# Crystals that contain nitrogen: search for a given effective electron mass

The question was which of 11 crystals that contain nitrogen has an effective electron mass of 0.827 mₑ, within 0.050 mₑ. We calculated the effective electron mass for one candidate at a time with PBEsol in Quantum ESPRESSO. Each candidate's minimum direct gap had been calculated earlier. These values are given below.

| candidate | minimum direct gap (eV) |
|---|---|
| Y6ScInN8 (P2/m) | 0.407 |
| Zr3Si3N8 (C2) | 1.544 |
| AlGaB2N4 (R3m) | 3.568 |
| ScAl2InN4 (R-3m) | 2.307 |
| Al2InBN4 (P-42m) | 2.002 |
| LaHfNO2 (I2_12_12_1) | 2.720 |
| Sc2AlN3 (I-4m2) | 2.354 |
| BNO4 (I-4) | 6.580 |
| TiSi5N8 (F-43m) | 3.185 |
| LiSi2N3 (Cmc2_1) | 5.502 |
| Sc2AlGa3N6 (P31m) | 2.482 |

Earlier results for crystals that contain nitrogen showed that those with a larger minimum direct gap mostly have a larger effective electron mass. This guided the choice of candidates. First calculated was Zr3Si3N8, with an effective electron mass of 0.649 mₑ. Since the result was too low, we chose Al2InBN4, with a larger minimum direct gap (2.002 eV). Its result was 0.271 mₑ. Al2InBN4 did not follow the rule of thumb: its result lay further from the target. The minimum direct gap was not all that mattered, so we kept going. Since the result was too low, we chose AlGaB2N4, with a larger minimum direct gap (3.568 eV). Its result was 0.415 mₑ. The result fell short of the target, so we went to LiSi2N3, whose minimum direct gap of 5.502 eV is larger. It gave 0.796 mₑ. This was the crystal we were looking for, so the search ended after four runs.